**Protocol: the biaxial strain in the (10-10) plane needed for a target minimum direct gap of Al3SbAs2 (P3m1)**

The question is at which biaxial strain in the (10-10) plane the minimum direct gap of Al3SbAs2 (P3m1) reaches 1.02 eV, within 0.01 eV. I answer it with r2SCAN calculations in VASP. I can run the calculations only at the following settings: 0, +0.5, +1 and +1.5 %.

My first calculation is at 0 %, with a result of 1.18 eV.

The first run, at the extreme end of the available settings, gave a result that was too high, so only the settings on one side of it remain. I continue with +1 %, which gives 1.02 eV.

That meets the target of 1.02 eV within the tolerance, and the search ends after two runs.